### Biaxial strain in the (110) plane and the density of HfTiNbN3 (I4mm)

The aim of this series of runs is to find the biaxial strain in the (110) plane at which the density of HfTiNbN3 (I4mm) reaches 8.75 g/cm³, within 0.03 g/cm³. Each run is a PET-OMat-S calculation in UPET. Runs can be carried out at -1.5, 0, +1.5 and +3 % and at no other settings.

Starting at 0 %, the value obtained is 9.16 g/cm³. The result up to here was too high. Given that stretching a crystal usually lowers its density, the appropriate next setting was +1.5 %, and it gave 8.94 g/cm³. Drawing a straight line through the two most recent results puts the target at about +2.8 %. The closest setting that can be used is +3 %, which gives 8.74 g/cm³. That result lies close enough to the target of 8.75 g/cm³, and no further runs were needed.